Search for the strain along [0001] under uniaxial stress that gives GaB5As3P3 (P3m1) a target volume per atom

The search concerns GaB5As3P3 (P3m1): which strain along [0001] under uniaxial stress gives a volume per atom of 13.73 Å³, within 0.01 Å³? It is carried out with PET-OMAD-S in UPET 0.3.1. Only the settings 0, +0.5, +1 and +1.5 % can be used for runs.

First, +0.5 % is tried, giving 13.76 Å³. The value so far is too high. Since stretching a crystal usually gives it more volume, 0 % was run next. It gave 13.72 Å³. The target of 13.73 Å³ is met within the tolerance. The search is complete after two runs.